The aim here is to find the share of Se replaced by Te at which Rb2Se (antifluorite) has a linear thermal expansion coefficient at 300 K of 21 ×10⁻⁶/K, to within 1 ×10⁻⁶/K, using PET-OMAD-S in UPET. Runs can be carried out at 0, 33.3, 66.7 and 100 % but not in between or beyond these settings.

At 33.3 %, the starting point, the result is 27 ×10⁻⁶/K.

The value is above the target. One run alone cannot tell us the direction, so we try 0 % next and obtain 21 ×10⁻⁶/K. This is close enough to the target of 21 ×10⁻⁶/K, within the tolerance, and the search ends after two runs.